Searching crystals of four elements for a chosen formation energy

We look for a crystal among 10 crystals of four elements with a formation energy of −0.715 eV/atom. A deviation of up to 0.050 eV/atom is accepted. Each candidate is calculated separately with SIESTA at the LDA level. The table below shows the mean nearest-neighbour distance for each candidate. These values come from earlier calculations.

| candidate | mean nearest-neighbour distance (Å) |
|---|---|
| CoNiRuSi6 (Imm2) | 2.3091 |
| Ga8Sb3As3P2 (P3m1) | 2.4582 |
| BiSbTe2Se (C2/m) | 2.9947 |
| Co6NiPdSi8 (R3) | 2.2966 |
| ZrHfSi2O8 (I-4) | 1.7283 |
| Sc2Al3In3N8 (Cmm2) | 1.9869 |
| AlIrSb2O6 (Pmm2) | 1.9659 |
| WMoSe3S (P3m1) | 2.4870 |
| Ta2WMoS8 (Cm) | 2.4051 |
| GeSnBr2O2 (P4mm) | 2.4312 |

Among crystals of four elements, a larger mean nearest-neighbour distance mostly goes with a higher formation energy. This comes from earlier results. It helps us pick the next candidate. The search begins with AlIrSb2O6, which gives −1.595 eV/atom. The value falls short. Co6NiPdSi8 has a larger mean nearest-neighbour distance, namely 2.2966 Å. We calculate it and get −0.692 eV/atom. This is the crystal the search was after. It took two runs to find it.